The search covers 13 crystals that contain indium, with the goal of an elastic constant C44 of 154.0 GPa to within 2.0 GPa. Candidates are calculated one by one with PBEsol as implemented in SIESTA 5.4.2.

For each candidate, the volume per atom has already been calculated. These values are given in the table that follows.

| candidate | volume per atom (Å³) |
|---|---|
| In5As2N3 (I-4m2) | 20.3 |
| GaInTe2 (I4/mcm) | 28.7 |
| Sc3InN4 (Pm-3m) | 11.6 |
| LiInTe2 (I-42d) | 32.9 |
| InAlSb2 (P-4m2) | 32.2 |
| ScInO3 (R3m) | 12.9 |
| InP (wurtzite) | 25.8 |
| GaInBiSb (R3m) | 33.8 |
| InNiCuAg (F-43m) | 14.8 |
| InBP2 (P-4m2) | 17.8 |
| ScInO3 (P6_3/mmc) | 12.9 |
| GaInSe2 (P4/mmm) | 23.2 |
| Lu2MgIn (Heusler) | 23.9 |

Earlier results for crystals that contain indium indicate that the volume per atom and the elastic constant C44 mostly move in opposite directions. Candidates with a larger volume per atom are therefore expected to have a lower elastic constant C44.

The search begins with InBP2, and the calculation gives 69.5 GPa. The result lies below the target, so the search turns to Sc3InN4, whose volume per atom of 11.6 Å³ is smaller. Its calculated value is 153.6 GPa. Since this result is within the tolerance of the target value, the search among the candidates is complete.